**Finding the strain along [1-100] under uniaxial stress that gives In4SiGe3O14 (R-3m) a chosen band gap**

The aim here is a band gap of 1.841 eV for In4SiGe3O14 (R-3m), to within 0.005 eV, by adjusting the strain along [1-100] under uniaxial stress. Each trial is a calculation with r2SCAN in the unnamed code. Before these calculations, each structure was relaxed with another method, PBE. It helps to keep in mind that the calculations cover just -3, -2, -1 and 0 %, and nothing beyond these settings.

The first run, at 0 %, gives 1.731 eV. The first run already used a setting at one end of the available range, and its result came out too low. That leaves only settings on one side to try, so the next run uses -1 %. It gives 1.764 eV.

A linear estimate from the last two runs puts the target near -3.3 %. The nearest setting we can use is -3 %, and it yields 1.839 eV. That result lies within the tolerance, and the search ends here, after three runs.